Question: at which biaxial strain in the (001) plane does the density of states near the Fermi level of CuIr2 (I4/mcm) reach 1.240 states/eV per atom, within 0.020 states/eV per atom? Calculations with PBEsol in VASP answer it. Runs can be made only at -2, -1, 0, +1 and +2 %. Settings in between cannot be run.

The first run is at −1 %. It gives 1.499 states/eV per atom. This is too high. One run does not show the direction. A second run at −2 % gives 1.565 states/eV per atom. A straight line through the last two runs reaches the target at about +2.9 %. The nearest available setting is +2 %. It gives 1.248 states/eV per atom. The target was 1.240 states/eV per atom. This result is within the tolerance, so the search ends.